Which of 9 crystals of space group C2/m that contain bismuth has a bulk modulus of 65.89 GPa, within 2.00 GPa? Calculations in the unnamed code with PBE answer this, one candidate after another. For each candidate, earlier calculations provide the formation energy. The table collects these values.

```
candidate,formation energy (eV/atom)
KSn2BiO6,-1.41
Ca4NbBiS8,-1.28
NaLi2Bi3S6,-0.75
Na2LiBi3S6,-0.75
KZr2BiO6,-2.50
KHf2BiO6,-2.52
In2Ni3Bi2,-0.03
Cd2Bi2O7,-0.80
In2Ag3BiO6,-0.94
```

Earlier results for crystals of space group C2/m that contain bismuth help here. In them, formation energy and bulk modulus mostly move in opposite directions. The choice of candidate follows from this.

The first candidate is In2Ag3BiO6. Its bulk modulus comes out at 100.02 GPa.

The result is too high. The search moves to a higher formation energy. The next candidate is In2Ni3Bi2, at -0.03 eV/atom. It yields 65.01 GPa.

The value meets the target of 65.89 GPa. The search ends with this crystal.